## Screening of crystals of three elements for a chosen elastic constant C11

I searched 11 crystals of three elements for an elastic constant C11 of 95 GPa within 10 GPa. The elastic constant C11 of each candidate was computed individually with PBEsol in VASP 6.6.1.

The mean nearest-neighbour distance of each candidate is known from earlier calculations and is listed in the following table.

```
candidate         structure  mean nearest-neighbour distance (Å)
FeRu2Pb             Heusler                                 2.70
NbPbO3     cubic perovskite                                 2.19
Sn2AsP                  R3m                                 2.57
Li6I3N                P-3m1                                 2.46
CaMgSi               P4/nmm                                 2.86
Hg2TeSe               I-42d                                 2.71
NbMoN2                P-3m1                                 2.18
YScO3                   R-3                                 2.10
KAlSi          half-Heusler                                 2.89
AlGaSe3                 R32                                 2.53
InAgSn         half-Heusler                                 2.91
```

Earlier results for crystals of three elements show that those with a larger mean nearest-neighbour distance mostly have a lower elastic constant C11, and I used this to guide the choice. I began with NbMoN2, which gave 560 GPa. With the result too high, a larger mean nearest-neighbour distance was called for, and InAgSn (2.91 Å) came next, giving 51 GPa. From the last two results, a linear estimate pointed to a mean nearest-neighbour distance of about 2.85 Å. Among the remaining candidates, CaMgSi was closest, with 2.86 Å, and its result was 104 GPa. This crystal is the one that was sought, and the search ended after three runs.